Question: at which strain along [001] under uniaxial stress does the minimum direct gap of ZnSiO3 (Ibam) reach 5.485 eV, within 0.006 eV? Answered with HSE06@PBE calculations in GPAW 26.7.0. All geometries come from a prior relaxation with PBE. Only the settings -1.2, 0, +1.2 and +2.4 % are open for runs.

First run at 0 %: 5.453 eV. Below target. To find the direction, a second run at -1.2 %: 5.484 eV. This is within the tolerance, so the search ends.